# Search over strain along [100] under uniaxial stress for a target uniaxial stress in KLaTi2O6 (P4/mmm)

For KLaTi2O6 (P4/mmm), we vary the strain along [100] under uniaxial stress until the uniaxial stress matches -8.76 GPa within 0.70 GPa. All runs use PET-OMat-S in UPET. The available settings are limited to -3, -1.5, +1.5 and +3 %.

At -1.5 %, the first calculation yields -3.96 GPa.

We know that more stretching needs more tensile stress. As the present value is too high, the search continues with -3 % and obtains -8.39 GPa. The search therefore ends after two runs, since the result falls within the tolerance.